We seek the biaxial strain in the (001) plane that brings the mean nearest-neighbour distance of MgZnO2 (P-4m2) to 1.9565 Å. The tolerance is 0.0010 Å. Calculations use SCAN in VASP. Calculations are available only at -2, -1, 0, +1 and +2 %.

Run one uses 0 % and gives 1.9634 Å.

So far the value is too high. The next setting is −2 %, chosen because stretching a crystal usually moves its atoms apart. It gives 1.9534 Å.

The last two runs suggest, by a straight line, about −1.4 %. The closest setting we can use is −1 %. It yields 1.9583 Å.

No setting meets the tolerance. The target of 1.9565 Å lies between the results for −2 % and −1 %, two neighbouring settings. The closer one is −1 %, with 1.9583 Å. A straight line between the two results reaches the target near −1.4 %.

The table below lists all runs in the order in which they were made.

```json
[
  {"strain (%)": 0, "mean nearest-neighbour distance (Å)": 1.9634},
  {"strain (%)": -2, "mean nearest-neighbour distance (Å)": 1.9534},
  {"strain (%)": -1, "mean nearest-neighbour distance (Å)": 1.9583}
]
```